At which pressure does the lattice parameter a of Ti2AlBiO6 (P4/mmm) come to 3.940 Å, within 0.004 Å? We find out with MACE-MPA-0 in MACE 0.3.16. We can run the calculation only at 0, 2.5, 5, 7.5 and 10 GPa.

We start at 0 GPa. The result is 3.965 Å. Our current result is too high. Because pressure usually shortens the lattice parameters, we choose 5 GPa next. That run gives 3.916 Å. Fit a straight line to the last two points. It predicts the target at about 2.6 GPa. At 2.5 GPa, the nearest setting, we obtain 3.939 Å. That is close enough to 3.940 Å, and we stop here after three runs.